**Locating a chosen maximum gap near the Fermi level among point defects in crystals that contain silicon**

Among 10 point defects in crystals that contain silicon, we look for one whose maximum gap near the Fermi level comes to 2.90 eV, allowing 0.09 eV. The maximum gap near the Fermi level is obtained with r2SCAN+D3(BJ) in the unnamed code, candidate by candidate. The table that follows lists the distance to the site's neighbours of each candidate, taken from earlier calculations.

| candidate | crystal structure | defect | mean distance to neighbours (Å) |
|---|---|---|---|
| ScSiSe3 | – | Tl-doped, sheet, cell of 40 atoms | 2.6355 |
| SiO2 | P4_2/mnm | Be-doped, cell of 48 atoms | 1.8102 |
| SiSe2 | Ibam | Sb-doped, cell of 48 atoms | 2.6148 |
| ZnCu2SiSe4 | Pmn2_1 | Ga-doped, cell of 32 atoms | 2.3946 |
| SiB3 | Imma | Se-doped, cell of 64 atoms | 2.0648 |
| In2Si2O7 | Fd-3m | H-doped, cell of 44 atoms | 2.0030 |
| CdSiP2 | I-42d | Sb-doped, cell of 32 atoms | 2.5610 |
| SiS2 | CdI2 type | Br-doped, cell of 54 atoms | 2.6191 |
| RuSi | P2_13 | Tc-doped, cell of 32 atoms | 2.6820 |
| ZnCdSi2As4 | I-4 | Hg-doped, cell of 64 atoms | 2.6172 |

Among point defects in crystals that contain silicon, a larger distance to the site's neighbours has mostly gone together with a smaller maximum gap near the Fermi level in earlier results, and the search makes use of this.

1. The first candidate is Br-doped SiS2, whose maximum gap near the Fermi level comes out at 1.66 eV.
2. The result lies below the target. The next candidate therefore has a smaller distance to the site's neighbours, namely Ga-doped ZnCu2SiSe4 at 2.3946 Å, and gives 1.03 eV.
3. With Ga-doped ZnCu2SiSe4, the result departs from the target rather than approaching it. This shows that the distance to the site's neighbours is not all that matters, and the search continues. Since the value falls short of the target, the search moves to Se-doped SiB3, whose distance to the site's neighbours of 2.0648 Å is smaller. Its result is 1.19 eV.
4. Being too low, the value points to a smaller distance to the site's neighbours. Accordingly, Be-doped SiO2 (1.8102 Å) is calculated next, giving 6.71 eV.
5. A linear estimate from the two latest results places the target near a distance to the site's neighbours of 1.9859 Å. Among the remaining candidates, H-doped In2Si2O7 (2.0030 Å) is closest, and its result is 2.90 eV.

Here the target of 2.90 eV is met, and the crystal in question has been found after five runs.